I wanted to know at which biaxial strain in the (0001) plane the minimum direct gap of AlGa2As3 (P3m1) reaches 0.177 eV, within 0.030 eV. I answered this with calculations using PBEsol in GPAW. The answer has to come from runs at -1.5, 0, +1.5 and +3 %, as I cannot run at any other setting.

The first run, at -1.5 %, gives 0.809 eV. At the extreme setting used first, the result was too high. I therefore turned to the remaining side and ran +1.5 %, which gives 0.415 eV. A straight line through the two latest runs points to about +3.3 %. The nearest available setting is +3 %, where I obtained 0.161 eV. With this result the search is finished, after three runs in total.

For reference, I give every run in the table below, in the order of calculation.

\begin{tabular}{lr}
\hline
strain (\%) & minimum direct gap (eV) \\
\hline
-1.5 & 0.809 \\
1.5 & 0.415 \\
3 & 0.161 \\
\hline
\end{tabular}